**Finding a crystal with a wanted Young's modulus among crystals that contain lithium**

Which of 10 crystals that contain lithium has a Young's modulus of 51 GPa, within 3 GPa? We calculate the Young's modulus for one candidate at a time with SevenNet-0 in SevenNet. Earlier calculations give the formation energy of each candidate:

| candidate | structure | formation energy (eV/atom) |
|---|---|---|
| Li5Al4 | P-3m1 | -0.182 |
| LiTaNbAgO6 | R3 | -2.250 |
| LiMg5O3F5 | R3m | -3.011 |
| Li4Ag4S3O | Imm2 | -0.727 |
| LiTaNbAgO6 | C2 | -2.222 |
| LiGaSeS | I2_12_12_1 | -0.967 |
| LiAgO | P4/mmm | -0.936 |
| BaLiBi | P-62m | -0.813 |
| Li2Ga2TeO3 | C2 | -1.567 |
| LiSc2Co | Heusler | -0.169 |

In crystals that contain lithium, a higher formation energy tends to come with a lower Young's modulus. Earlier results show this, and it steers the next pick.

LiGaSeS is tried first. Its Young's modulus is 44 GPa. The value is too low. Next comes Li2Ga2TeO3, whose formation energy is lower, at -1.567 eV/atom. It gives 43 GPa. The result for Li2Ga2TeO3 moved away from the target, against the rule of thumb. So formation energy is not all that counts. The search goes on. Since the value is too low, the next candidate has a lower formation energy. That is LiTaNbAgO6 (C2), with -2.222 eV/atom. Its result is 49 GPa. The target was 51 GPa, and this crystal meets it. We stop after three runs.